# Tuning the density of In3SbAs2 (Cm) by biaxial strain in the (010) plane

Which biaxial strain in the (010) plane gives In3SbAs2 (Cm) a density of 5.40 g/cm³, within 0.01 g/cm³? Runs with PET-OMat-S+D3(BJ) in UPET settle it. The available settings are 0, +0.75, +1.5 and +2.25 %, and no others can be run.

A run at 0 % yields 5.56 g/cm³. The current value is too high. It is known that stretching a crystal usually lowers its density. This points to +0.75 %, and the run there gives 5.51 g/cm³. The last two results, joined by a straight line, hit the target at about +2.40 %. A run at +2.25 %, the nearest setting, gives 5.41 g/cm³. That result is close enough to 5.40 g/cm³. The search stops after three runs.